### Search among crystals that contain tungsten for a given formation energy

Sought: which of 12 crystals that contain tungsten has a formation energy of 0.361 eV/atom, within 0.040 eV/atom. The formation energy is calculated with PET-OMAD-S in UPET, one candidate at a time. The mean atomic mass of each candidate is already known and is listed below.

```
candidate,structure,mean atomic mass (u)
TiCuRuW,P4mm,99.1
HfTi2WSi4,Pm,71.3
NbW3CN3,Cm,87.3
HfAlWC,P-6m2,100.3
Hf3W3C5N,P31m,96.8
Ta2WMoP4,Pmm2,95.7
Nb3Zn4W3,Amm2,109.2
ZrW2C3,Immm,82.5
MgZnW2N4,Imm2,64.2
Ta3W3C5,Cm,104.9
AgW2,Fmmm,158.5
W2SiGeTe8,Pmmm,124.1
```

Earlier results for crystals that contain tungsten show that those with a higher mean atomic mass mostly have a higher formation energy. This was used to guide the choice.

For Nb3Zn4W3, taken first, the formation energy is 0.175 eV/atom. Below target, so the next candidate has a higher mean atomic mass: W2SiGeTe8 at 124.1 u, giving 0.282 eV/atom. Too low. Next comes AgW2, whose mean atomic mass is higher (158.5 u). Result: 0.384 eV/atom. With this, a crystal matching the target of 0.361 eV/atom is identified. The search ends here.